A chosen density of states near the Fermi level sought among crystals that contain gallium

Among 17 crystals that contain gallium, one with a density of states near the Fermi level of 0.153 states/eV per atom within 0.020 states/eV per atom is sought. LDA calculations in FLEUR MaX-R8.1, one candidate at a time. Before these calculations, all structures were relaxed with rev-vdW-DF2.

Already known mean atomic mass per candidate:

| candidate | mean atomic mass (u) |
|---|---|
| Ga2GeS4 (R-3m) | 48.62 |
| Ga2TeSe2 (R-3m) | 85.00 |
| GaSb (P4/nmm) | 95.74 |
| VGaGe2 (R3m) | 66.48 |
| Ga2SeSO (P-6m2) | 53.30 |
| Ga2Pb2S5 (P-3m1) | 79.35 |
| Ga2Sn2S5 (P-3m1) | 59.69 |
| Ga2Te2Se (R-3m) | 94.72 |
| Ga2TeSe2 (R3m) | 85.00 |
| LiGaTe2 (R3m) | 82.97 |
| GaSb (rock salt) | 95.74 |
| Ga2Ge2S5 (P-3m1) | 49.45 |
| GaPSe3 (R-3) | 67.52 |
| GaTe (zinc blende) | 98.66 |
| GaInSbN (R3m) | 80.08 |
| GaGe2SbTe5 (R3m) | 108.30 |
| GaInSbCl (P3m1) | 85.44 |

Among crystals that contain gallium, those with a higher mean atomic mass have mostly had a higher density of states near the Fermi level in earlier results, which guides the search.

The first candidate, LiGaTe2, gives 0.445 states/eV per atom. Above the target, so a lower mean atomic mass is tried next. Ga2Sn2S5, at 59.69 u, gives 0.187 states/eV per atom. Linear estimate: mean atomic mass of about 56.62 u. Closest remaining candidate Ga2SeSO (53.30 u) gives 0.142 states/eV per atom. This crystal is the one looked for, and the search ends here.